Share of Se replaced by Te and the formation energy of In4Se3S (single layer)

The question addressed here is at which share of Se replaced by Te the formation energy of In4Se3S (single layer) comes to −0.665 eV/atom, allowing a deviation of 0.009 eV/atom. Calculations with r2SCAN, run in VASP, are used to answer it. Because runs are possible only at 0, 33.3, 66.7 and 100 %, any setting outside this list lies beyond what the data set can address.

At 66.7 %, the starting point, the calculation yields −0.556 eV/atom. The value is above the target. Since one run alone does not tell in which direction to go, a second one follows at 33.3 %, giving −0.612 eV/atom. From a straight line through the previous two points, the target should lie at about 2 %. The run at 0 %, the closest setting available, returns −0.670 eV/atom. This is within the tolerance of the target, so the search ended here after three runs.

Each run mentioned in this section appears in the table below, arranged in the order of execution.

```
share replaced (%)  formation energy (eV/atom)
66.7                                    −0.556
33.3                                    −0.612
0                                       −0.670
```